**Search over biaxial strain in the (001) plane for the maximum zone-centre phonon frequency without LO shift of Si5Sn (Imm2)**

Si5Sn (Imm2), maximum zone-centre phonon frequency without LO shift. Want 515.1 cm⁻¹, within 1.0 cm⁻¹. Will scan biaxial strain in the (001) plane. PBEsol calculations in VASP 6.6.1. Settings are limited to -3, -2, -1 and 0 %. Other values cannot be run.

Initial setting 0 %. Got 495.9 cm⁻¹. The first run used the setting at one end of the range. Its value was too low. Only settings on one side are left, so -2 % is next. It gives 509.2 cm⁻¹.

A line through the last two points hits the target near -2.9 %. Closest option is -3 %. Got 515.1 cm⁻¹. The result is within the tolerance. The search is finished after three runs.